### Screening crystals of four elements for a crystal with a given bulk modulus

To find a crystal among 11 crystals of four elements whose bulk modulus is 124.4 GPa, within 5.0 GPa, we run PET-OMat-S calculations in UPET for one candidate at a time. Earlier calculations provide the mean nearest-neighbour distance of each candidate, and we list these values here.

| candidate | structure | mean nearest-neighbour distance (Å) |
|---|---|---|
| LiLu4GaS8 | F-43m | 2.4740 |
| Zn6WTeN8 | Pm | 1.9739 |
| Mg2ZnHgS4 | Cm | 2.4306 |
| Hf2AlAsTe2 | P-4m2 | 2.8302 |
| Na3LiBr2Cl2 | Cmm2 | 2.5771 |
| MnFe2Co3P3 | Amm2 | 2.2202 |
| Mg4ZnHgAs4 | P3m1 | 2.6988 |
| SiGe3Pb4C8 | I-4m2 | 2.0614 |
| WMoSi2Ge2 | C2/m | 2.6532 |
| Cd5Hg2TeS6 | R3m | 2.5926 |
| AlBSbAs | Pm | 2.2770 |

Since earlier results for crystals of four elements show that a larger mean nearest-neighbour distance mostly goes with a lower bulk modulus, this trend serves as a guide in the search.

1. For Mg4ZnHgAs4, the first candidate, the result is 53.7 GPa.
2. Since the result is too low, we move to Mg2ZnHgS4, whose mean nearest-neighbour distance of 2.4306 Å is smaller. Its result is 55.8 GPa.
3. That falls short, so a crystal with a smaller mean nearest-neighbour distance is next. For SiGe3Pb4C8, with a mean nearest-neighbour distance of 2.0614 Å, we find 125.8 GPa.

For SiGe3Pb4C8 we obtain 125.8 GPa, which meets the target. The search needed three runs.